One candidate at a time, r2SCAN calculations in VASP 6.6.1 give the minimum direct gap of 9 crystals of space group I-4, with the aim of reaching 1.407 eV within 0.090 eV. Structural relaxation had been done earlier, with LDA. The candidates are listed below together with their known mean atomic masses.

```json
[
  {"candidate": "In2CdTe4", "mean atomic mass (u)": 122},
  {"candidate": "MgGePb2N4", "mean atomic mass (u)": 71},
  {"candidate": "In2HgTe4", "mean atomic mass (u)": 134},
  {"candidate": "ZrSi5N8", "mean atomic mass (u)": 25},
  {"candidate": "HfGe5N8", "mean atomic mass (u)": 47},
  {"candidate": "Ge5SnN8", "mean atomic mass (u)": 42},
  {"candidate": "SrHfTiPbO6", "mean atomic mass (u)": 62},
  {"candidate": "SrTiSnPbO6", "mean atomic mass (u)": 56},
  {"candidate": "SiGe5N8", "mean atomic mass (u)": 36}
]
```

Since earlier results for crystals of space group I-4 show that those with a higher mean atomic mass mostly have a smaller minimum direct gap, the mean atomic mass of each candidate offered a guide to where its minimum direct gap would lie.

ZrSi5N8 is calculated first. Its minimum direct gap is 3.975 eV.

The result lies above the target. The next candidate therefore has a higher mean atomic mass: In2HgTe4, at 134 u, which gives 1.037 eV.

The last two results, joined by a straight line, point to a mean atomic mass of about 120 u. Running In2CdTe4 (122 u), the nearest remaining, gives 1.385 eV.

This matches the target of 1.407 eV, so the search stops with this crystal.